The question is which of 12 crystals of space group I4mm that contain oxygen has a Young's modulus of 169.0 GPa, to within 4.0 GPa. The Young's modulus is calculated for one candidate at a time with MACE-MPA-0 in MACE 0.3.16.

The formation energy of each candidate is known from earlier calculations:

| candidate | formation energy (eV/atom) |
|---|---|
| LaCeTeO2 | −3.0328 |
| Ca4AsPO | −1.7315 |
| Sr3HfRuO7 | −2.7464 |
| Ba3ZrHfO7 | −3.3327 |
| Sr3HfSnO7 | −2.9356 |
| Li2TlCuO2 | −1.2542 |
| Sr3NbGaO7 | −2.7963 |
| Ca4SbPO | −1.6923 |
| LaSmCuO4 | −2.7817 |
| YBiTeO2 | −2.0340 |
| BaSrCa2Sb2O | −1.6928 |
| Ca4BiPO | −1.6269 |

Earlier results for crystals of space group I4mm that contain oxygen show that those with a higher formation energy mostly have a lower Young's modulus, which guides the choice here.

We begin with Ca4SbPO. Its Young's modulus is calculated as 82.9 GPa.

The value falls short, so we pick Sr3HfSnO7, with a lower formation energy of −2.9356 eV/atom. Result: 187.3 GPa.

On a straight line through the last two results, the target would lie at a formation energy of roughly −2.7177 eV/atom. Among the remaining candidates Sr3HfRuO7 comes closest, with −2.7464 eV/atom. It gives 170.7 GPa.

That is the one. Three runs in all.